To find a crystal among 13 single layers that contain selenium with a band gap of 2.2 eV (within 0.1 eV), I calculated candidates one at a time using PBEsol+D3 in SIESTA.

Here is the mean nearest-neighbour distance for each candidate, taken from earlier calculations:

| candidate | mean nearest-neighbour distance (Å) |
|---|---|
| AlGa5Te5Se | 2.53 |
| In2TeSe | 2.74 |
| Sb2Se3 | 2.74 |
| AlGa10InTe10Se2 | 2.55 |
| Ga2SeS | 2.40 |
| Bi2Se3 | 2.90 |
| In3Se2S | 2.59 |
| Bi2Sb2Te3Se3 | 2.91 |
| ZnBi2Se4 | 2.77 |
| Ga5InTe5Se | 2.57 |
| In4Se3S | 2.61 |
| Sn4Te3SeS4 | 2.71 |
| GaSe | 2.45 |

Going by earlier results for single layers that contain selenium, those with a larger mean nearest-neighbour distance mostly have a smaller band gap. This guides which one to try.

First up is Bi2Se3, which gives 1.0 eV. With the last result too low, In4Se3S follows (mean nearest-neighbour distance 2.61 Å, which is smaller), and it gives 1.9 eV. A straight line through the last two results puts the target at a mean nearest-neighbour distance of about 2.51 Å. Of those left, AlGa5Te5Se comes nearest (2.53 Å), and it gives 1.5 eV. That moved away from the target for AlGa5Te5Se, so the rule based on mean nearest-neighbour distance clearly has limits. Since the result is below the target, I picked Ga2SeS, with a smaller mean nearest-neighbour distance of 2.40 Å, and got 2.4 eV. The last two results, joined by a straight line, reach the target at a mean nearest-neighbour distance of about 2.43 Å. So next is GaSe, with 2.45 Å, giving 2.2 eV. Close enough: this is the crystal that was wanted.